## Finding a crystal with a chosen net spin moment per atom among crystals of space group P-3m1

Which of 12 crystals of space group P-3m1 has a net spin moment per atom of 1.884 μB, within 0.060 μB? I calculate the net spin moment per atom candidate by candidate with LDA in FLEUR. All structures used here had first been relaxed with PBE.

The table below lists the density of states near the Fermi level of each candidate, taken from earlier calculations.

| candidate | DOS within 0.2 eV of the Fermi level (states/eV per atom) |
|---|---|
| Mn2Pd | 1.74 |
| Nb2VCN2 | 0.63 |
| MnMoP2 | 0.53 |
| CaMn3Te4 | 0.74 |
| Mn3CoTe4 | 1.10 |
| NaVS2 | 1.11 |
| Co2Pd | 0.92 |
| Mn3ZnTe4 | 0.75 |
| MnCuTe2 | 0.66 |
| Fe2Pd | 1.26 |
| HfMnIn2Si2 | 0.72 |
| Mn3CdTe4 | 0.79 |

Among crystals of space group P-3m1, a higher density of states near the Fermi level has mostly gone with a larger net spin moment per atom in earlier results. I let this guide my choice. The first candidate is CaMn3Te4, which gives 1.548 μB. The value is below the target. I move to Co2Pd, whose density of states near the Fermi level is higher (0.92 states/eV per atom), and obtain 1.228 μB. For Co2Pd, the value went the wrong way, contrary to the rule of thumb, so the density of states near the Fermi level does not decide everything. I go on. Since the result falls short of the target, I choose Fe2Pd, with a higher density of states near the Fermi level of 1.26 states/eV per atom. It yields 1.923 μB. With this crystal the target is met, and I end the search after three runs.